Here we look for a share of Se replaced by O that brings the lattice parameter a of ZnSe (zinc blende) to 4.58 Å. The tolerance is 0.06 Å. The runs use PET-MAD-S 1.6 in UPET. Keep the available settings in mind. They are 0, 25, 75 and 100 %, and nothing in between.

At 25 %, the first run gives 5.38 Å. The result is too high. To see which way to go, we need a second run. At 0 % we get 5.67 Å. Using a straight line through the last two runs, we expect the target near 94 %. The closest setting is 100 %, and it gives 4.55 Å. That falls within the tolerance. We are done after three runs.

Here are all the runs from above, in the order in which they were done.

```
share replaced (%)  a (Å)
25                   5.38
0                    5.67
100                  4.55
```